Which of 12 crystals that contain lithium has a formation energy of -2.0111 eV/atom, to within 0.1000 eV/atom? We calculate the formation energy with PBE in SIESTA 5.4.2, one candidate at a time. For each candidate, the table lists the volume per atom from earlier calculations.

| candidate | volume per atom (Å³) |
|---|---|
| LiCl (rock salt) | 17.326 |
| SrLi2Ga2 (I4/mmm) | 22.410 |
| LiScAg2Cl6 (Fm-3m) | 23.731 |
| CaLi2MgP2O8 (P-3) | 10.788 |
| KLi6Sc (R-3m) | 27.057 |
| LiScN2F2 (P2_1/c) | 12.079 |
| LiMg10Pb (P-62m) | 23.203 |
| LiCd2Ge (F-43m) | 19.742 |
| LiAlO2 (P3m1) | 10.294 |
| Li3Cu (Cu3Au type) | 15.114 |
| LiTaO3 (Pnma) | 10.675 |
| NaLiBi2F12 (R-3m) | 18.495 |

We let earlier results for crystals that contain lithium guide the choice. In those, a larger volume per atom mostly came with a higher formation energy.

We begin with SrLi2Ga2, for which the calculation gives -0.3436 eV/atom. The value lies above the target. Moving to a smaller volume per atom, we calculate Li3Cu, whose volume per atom is 15.114 Å³, and get 0.0356 eV/atom. The result for Li3Cu moved away from the target, against the rule of thumb, so the volume per atom is not all that counts. We continue the search. Since we are above the target, we choose a crystal with a smaller volume per atom. LiAlO2, at 10.294 Å³, gives -2.4990 eV/atom. By a straight-line estimate, we want a volume per atom of about 11.222 Å³. The remaining candidate closest to this is CaLi2MgP2O8, at 10.788 Å³, and it gives -2.5407 eV/atom. Contrary to the rule of thumb, CaLi2MgP2O8 took us further from the target. The volume per atom is evidently not the only factor, so we carry on. We fall short of the target, so the next candidate is LiScN2F2, with a larger volume per atom of 12.079 Å³. Its result is -2.0485 eV/atom. This value is within the tolerance, so this crystal is the one we wanted.